# Finding the shear strain between [001] and [100] that gives Na2TaNbO6 (P4/mmm) a set mean nearest-neighbour distance

The task: find the shear strain between [001] and [100] that gives Na2TaNbO6 (P4/mmm) a mean nearest-neighbour distance of 2.1295 Å, within 0.0004 Å. We calculate with PBEsol in VASP. We can run the calculation only at 0, +1.12, +2.25 and +3.38 %.

At 0 % the calculation gives 2.1325 Å.

The first run used a setting at one end of the range and gave a value that is too high. Only settings on one side remain. The next run therefore uses +1.12 %, which gives 2.1295 Å.

The result is within the tolerance, so no further run is needed.